Goal: find, among 15 crystals that contain cadmium, a crystal whose shear modulus is 17.3 GPa give or take 0.6 GPa. Method: PET-OMat-S+D3(BJ), code: UPET, one crystal per run. The table below lists the mean nearest-neighbour distance of each candidate, taken from earlier calculations.

```
candidate            mean nearest-neighbour distance (Å)
Cd2Sb2Te5 (P-3m1)                                  3.005
CdCu2SiTe4 (Aem2)                                  2.576
ZnCd3Se3S (Pm)                                     2.500
Cd2AsI (R3m)                                       2.682
ZnCd4HgSe5S (P1)                                   2.544
CdTe (wurtzite)                                    2.825
Zn3CdO4 (P-4m2)                                    2.020
ZnCd3S4 (Pmm2)                                     2.437
MgCdSn2As4 (I-4)                                   2.614
MgCdSe2 (R3m)                                      2.592
Cd4PTe2Br (Pmm2)                                   2.625
CdHgBr2Cl2 (P2_1/m)                                2.705
Mg3Cd3Te4S2 (Pm)                                   2.632
Cd3TeSeS (P3m1)                                    2.642
ZnCd6Te6S (Cm)                                     2.691
```

Among crystals that contain cadmium, a larger mean nearest-neighbour distance mostly goes with a lower shear modulus, according to earlier results. This tells us where to look first.

We start with CdTe, which gives 12.2 GPa. Too low. The next candidate is Cd3TeSeS, with a smaller mean nearest-neighbour distance of 2.642 Å, and it gives 13.6 GPa. Since we fell short, we look for a smaller mean nearest-neighbour distance. ZnCd3Se3S, at 2.500 Å, gives 17.1 GPa. This is close enough to the target of 17.3 GPa, and the search ends with this crystal after three runs.